Task: find the biaxial strain in the (10-10) plane at which the volume per atom of Co7Si2Ge2 (P3m1) reaches 10.984 Å³, within 0.020 Å³. Each trial is an LDA calculation in the unnamed code. You may choose from -1, 0, +1 and +2 %, and no other settings are possible.

At 0 %, the first run gives 11.093 Å³.

So far the result is too high, and it is known that stretching a crystal usually gives it more volume. The search therefore continues with -1 % and obtains 10.983 Å³.

This result lies within the tolerance, and the search ends here.